A screen of crystals of three elements for a given longitudinal speed of sound

This record asks which of 11 crystals of three elements has a longitudinal speed of sound of 5.2 km/s, to within 0.2 km/s. The longitudinal speed of sound is calculated for one candidate at a time with vdW-DF in SIESTA 5.4.2.

The candidates and their previously known mean atomic mass are listed here.

| candidate | structure | mean atomic mass (u) |
|---|---|---|
| ZnSiN2 | R3m | 30 |
| ZrNbC2 | P4/mmm | 52 |
| LiIn2Ir | Heusler | 107 |
| LiTaO3 | R3c | 47 |
| HfNbC2 | P4/mmm | 74 |
| LaZnAg | P-6m2 | 104 |
| TaHgO3 | cubic perovskite | 86 |
| KTaO3 | cubic perovskite | 54 |
| HfTaC2 | P-4m2 | 96 |
| TaZnO3 | cubic perovskite | 59 |
| LiLaAg | P-6m2 | 85 |

Earlier results for crystals of three elements show that those with a higher mean atomic mass mostly have a lower longitudinal speed of sound, and this guided the choice of candidates. Starting with ZnSiN2, the calculated longitudinal speed of sound is 7.7 km/s. As the result exceeds the target, the next candidate has a higher mean atomic mass. HfNbC2 (74 u) yields 7.1 km/s. The value is above the target, so HfTaC2 is chosen for its higher mean atomic mass of 96 u. Its result is 5.2 km/s. This crystal meets the target within the tolerance, and the search finished after three runs.